## Finding the share of Cu replaced by Au that gives Cu5AgSn2 (Amm2) a specified lattice parameter c

At which share of Cu replaced by Au does the lattice parameter c of Cu5AgSn2 (Amm2) come to 9.92 Å, within 0.01 Å? Calculations with PBEsol, carried out in the unnamed code, are used to answer this. The settings for which runs can be made are limited to 0, 5, 10 and 20 %. Values between or beyond these cannot be calculated.

A first run is made at 0 %. It gives 9.64 Å. The first run, at the extreme setting, gave a value that was too low, which leaves only one direction open. The run at 10 % comes next and yields 9.74 Å. The change was in the right direction but too small. Moving further, to 20 %, gives 9.91 Å. This lies within the tolerance of the target value, and no further runs are needed.